# Selecting one of the crystals that contain carbon by its density of states near the Fermi level

We looked for a crystal with a density of states near the Fermi level of 0.566 states/eV per atom, within 0.020 states/eV per atom, among 13 crystals that contain carbon. Each candidate was calculated in turn with vdW-DF-cx in VASP. Before these calculations, the structures had been relaxed with a different method, PBEsol. Before the search, the mean atomic mass of every candidate was available. These values are listed in the table that follows.

| candidate | structure | mean atomic mass (u) |
|---|---|---|
| Si4GeC | P3m1 | 32.83 |
| SnC7 | Cm | 25.35 |
| Zr3C2 | P6_3/mmc | 59.54 |
| CuAgB2C2 | P-3m1 | 36.18 |
| NaAgB2C2 | P-3m1 | 29.42 |
| LiAgB2C2 | P-3m1 | 26.74 |
| Ta3C2 | P6_3/mmc | 113.37 |
| Si4Ge3C | Amm2 | 42.78 |
| Si2GeC | R3m | 35.20 |
| Ta2NbPC2 | Pm | 84.97 |
| YC2 | I4/mmm | 37.64 |
| LaC2 | I4/mmm | 54.31 |
| LuC2 | I4/mmm | 66.33 |

Among crystals that contain carbon, a higher mean atomic mass had mostly gone with a higher density of states near the Fermi level in earlier results. The choice of candidates followed this trend.

The search began with Si4Ge3C, which gave 0.128 states/eV per atom.

Too low a value led to Ta2NbPC2, whose mean atomic mass of 84.97 u was higher. The calculation gave 0.578 states/eV per atom.

It was thus the crystal that had been looked for, with a result matching the target of 0.566 states/eV per atom.